The question addressed is at which strain along [111] under uniaxial stress the shear modulus of Be2C (antifluorite) reaches 242 GPa, within 1 GPa. This is answered by PBEsol calculations in Quantum ESPRESSO 7.5. The choice of setting is confined to -0.8, 0, +0.8 and +1.6 %, as runs cannot be performed anywhere else.

A first run was made at 0 %, giving 238 GPa. This value is too low, and from a single run the direction of the correction cannot be told, so a second run was made at +1.6 %. It gave 231 GPa. Drawing a straight line through the last two results gives about -0.91 % for the target. At -0.8 %, the nearest setting available, 242 GPa was found. This agrees with the target of 242 GPa within the tolerance. The search is therefore completed, after three runs.